This search goes through 8 crystals that contain aluminium to find one with a mean nearest-neighbour distance of 2.10 Å, within 0.03 Å. The mean nearest-neighbour distance is calculated for one candidate at a time, using PET-OMAD-S in UPET.

For each candidate the mean atomic mass is already available:

```
candidate	structure	mean atomic mass (u)
Al2SiO5	P-1	20.26
Hf2Al3C4	P6_3/mmc	54.00
Al2Ga2In4Sb5As3	Pm	92.89
Al2In2SbAs3	Amm2	78.77
Al2CuPt	P-6m2	78.15
Al2BP3	Imm2	26.28
AlGa3Sb4	Cm	90.40
ScAlGa4N6	P3m1	36.24
```

The choice is guided by a trend seen in earlier results for crystals that contain aluminium: the ones with a higher mean atomic mass mostly have a larger mean nearest-neighbour distance.

First up is ScAlGa4N6, with a mean nearest-neighbour distance of 1.95 Å. Too low, so the next candidate should have a higher mean atomic mass. We take Hf2Al3C4 (54.00 u) and get 2.09 Å. The result falls inside the tolerance, so this crystal is the one we were after.